This experiment searches 13 crystals that contain oxygen for a density of 4.36 g/cm³, with a tolerance of 0.20 g/cm³. The density of each candidate is obtained separately with PBEsol in VASP 6.6.1. Already available for all candidates is the mean atomic mass, tabulated below.

\begin{tabular}{lrr}
\hline
candidate & structure & mean atomic mass (u) \\
\hline
WTeO6 & P2\_1/c & 50.9 \\
Ba2In2O5 & Ima2 & 64.9 \\
ZrHf2Ti2O10 & R3m & 46.9 \\
Li2Mn3FeO8 & R3m & 25.9 \\
Cr3GaO & Pm-3m & 48.3 \\
Ba4ZrTi3O12 & Im-3m & 48.8 \\
SrLiO2 & P4/mmm & 31.6 \\
Mg2CrWO8 & Amm2 & 34.4 \\
NbMn2RuO6 & R3 & 40.0 \\
TaNbO5 & Pm & 50.6 \\
Hf2TiPb3O9 & P3m1 & 78.0 \\
CsTe2O6 & Fd-3m & 53.8 \\
Ti2SiPb3O9 & P4/mmm & 59.3 \\
\hline
\end{tabular}

Among crystals that contain oxygen, earlier calculations indicate that a higher mean atomic mass usually goes with a higher density, and the search is guided accordingly.

First to be calculated is NbMn2RuO6, with 6.13 g/cm³.

The result exceeds the target. The next candidate therefore has a lower mean atomic mass: Li2Mn3FeO8 (25.9 u), which gives 4.55 g/cm³.

That identifies the crystal in question, and the search stops here.